We look among 11 films with (11-20) faces for one whose surface energy is 0.581 J/m², to within 0.090 J/m². Each candidate is calculated separately with r2SCAN in the unnamed code.

From earlier calculations, the mean nearest-neighbour distance of each candidate is already known:

<table>
<tr><th>candidate</th><th>crystal structure</th><th>film</th><th>mean nearest-neighbour distance (Å)</th></tr>
<tr><td>BaAgBi(11-20)</td><td>P6_3/mmc</td><td>4.9 Å</td><td>2.98</td></tr>
<tr><td>Ta2AsP(11-20)</td><td>P-6m2</td><td>8.3 Å</td><td>2.51</td></tr>
<tr><td>Al4GaSb5(11-20)</td><td>R3m</td><td>8.7 Å</td><td>2.65</td></tr>
<tr><td>GaCuO2(11-20)</td><td>R-3m</td><td>5.9 Å</td><td>1.85</td></tr>
<tr><td>TiSe(11-20)</td><td>NiAs type</td><td>5.0 Å</td><td>2.49</td></tr>
<tr><td>Ti2CS(11-20)</td><td>P6_3/mmc</td><td>7.9 Å</td><td>2.16</td></tr>
<tr><td>Al2GaAs2P(11-20)</td><td>P3m1</td><td>4.0 Å</td><td>2.34</td></tr>
<tr><td>Sn2SeS(11-20)</td><td>R-3m</td><td>8.4 Å</td><td>2.67</td></tr>
<tr><td>Al2O3(11-20)</td><td>R-3</td><td>7.2 Å</td><td>1.80</td></tr>
<tr><td>CdHgTeS(11-20)</td><td>R3m</td><td>6.5 Å</td><td>2.58</td></tr>
<tr><td>Si3C(11-20)</td><td>R3m</td><td>6.8 Å</td><td>1.97</td></tr>
</table>

For films with (11-20) faces, earlier results point one way: a larger mean nearest-neighbour distance mostly comes with a lower surface energy. The choice of candidate follows this. The first crystal calculated is Al2GaAs2P(11-20). Result: 0.681 J/m². Since that is too high, we pick a crystal with a larger mean nearest-neighbour distance, namely TiSe(11-20) at 2.49 Å. It gives 0.930 J/m². The rule of thumb fails for TiSe(11-20): its result moves away from the target. The mean nearest-neighbour distance is not the whole story, and we keep going. Since that is too high, we pick a crystal with a larger mean nearest-neighbour distance, namely Al4GaSb5(11-20) at 2.65 Å. It gives 0.623 J/m². That matches the target of 0.581 J/m², so this crystal is the one, found after three runs.